The search covered 12 crystals of two elements, and the aim was a minimum direct gap of 5.207 eV, within 0.090 eV. The minimum direct gap was obtained for each candidate in turn with HSE06+D3 in VASP 6.6.1.

Previous calculations supplied the mean nearest-neighbour distance of all candidates, which are set out in the following table.

```
candidate	structure	mean nearest-neighbour distance (Å)
WS2	R3m	2.391
SO2	Aea2	1.423
HC2	P2_1/c	1.193
Bi2Te3	R3m	3.083
Te2C	Pa-3	1.896
GaSe	P-6m2	2.454
InSe	R3m	2.640
HgBr	I4/mmm	2.556
NiO2	CdI2 type	1.846
InS	R-3m	2.517
SiSe2	CdI2 type	2.444
MoSe2	P6_3/mmc	2.506
```

Among crystals of two elements, a larger mean nearest-neighbour distance had mostly gone with a smaller minimum direct gap in earlier results. The choice of candidates followed this trend.

The first candidate was GaSe, whose minimum direct gap came out at 1.909 eV. Since the result was too low, the search moved to SO2, a crystal with a smaller mean nearest-neighbour distance of 1.423 Å. Its value was 5.178 eV. The crystal examined last was accordingly the one being looked for.